Calculations with GFN1-xTB, run in tblite 0.8.0, were set up to find the share of Ti replaced by Hf at which the lattice parameter a of Ti2CN (P-3m1) reached 3.0122 Å, give or take 0.0040 Å. Only a fixed set of settings was available for the simulations: 0, 5.56, 12.5 and 25 %.

Starting at 5.56 %, the calculation returned 2.9474 Å. The value was below the target, but one run gave no direction, so the next was made at 0 %, giving 2.9394 Å.

Since the last step had gone the wrong way, a run at 25 %, on the opposite side, followed. It gave 3.0097 Å. That settled it. The result lay within the tolerance, and three runs had been enough.